Which of 8 crystals of space group P-6m2 gives a maximum zone-centre phonon frequency without LO shift of 1439.5 cm⁻¹? We accept results within 30.0 cm⁻¹. Calculations use LDA in SIESTA, one candidate at a time.

The table below shows the bulk modulus for each candidate. These values come from earlier calculations.

| candidate | bulk modulus (GPa) |
|---|---|
| WPI | 81.9 |
| BP | 72.7 |
| TaWS4 | 70.0 |
| BSb | 54.2 |
| BN | 156.7 |
| GaTlTeSe | 31.0 |
| NbSnS4 | 58.9 |
| BAs | 62.1 |

In earlier results for crystals of space group P-6m2, candidates whose bulk modulus is higher mostly have a maximum zone-centre phonon frequency without LO shift that is higher. We rely on this when choosing.

1. We start with WPI. The result is 344.4 cm⁻¹.
2. The value falls short. BN has a higher bulk modulus, namely 156.7 GPa. We calculate it and get 1423.0 cm⁻¹.

This crystal meets the target of 1439.5 cm⁻¹ within the tolerance. We stop here, after two runs.